Calculations with BEEF-vdW in VASP are used to find out at which share of Hf replaced by Sn the lattice parameter c of HfO2 (P4_2/nmc) equals 5.479 Å, within 0.010 Å. Only the following settings are available for runs: 0, 25, 50, 75 and 100 %.

The run at 0 % comes first and gives 5.272 Å.
An initial calculation at the limit of the range gave a value below the target. Only settings in one direction are therefore left, and 50 % follows with 5.357 Å.
The last step went the right way but not far enough, so we go further, to 75 %. This gives 5.474 Å.
Since this is within the tolerance, the search is finished after three runs.